Target: a strain normal to the plane of 1.216 % for FeNi (P4/mmm), to within 0.200 %. Variable: biaxial strain in the (001) plane. Calculations: PBEsol, VASP. Calculations are available only at -2.4, -1.2, +1.2 and +2.4 %.

Run 1: +2.4 %, result −2.378 %. It is known that a crystal that is stretched in a plane usually gets thinner across it. As the value so far is too low, the search continued with −1.2 %. The result was 1.181 %. This satisfies the tolerance for the target value 1.216 %, and the search ends after two runs.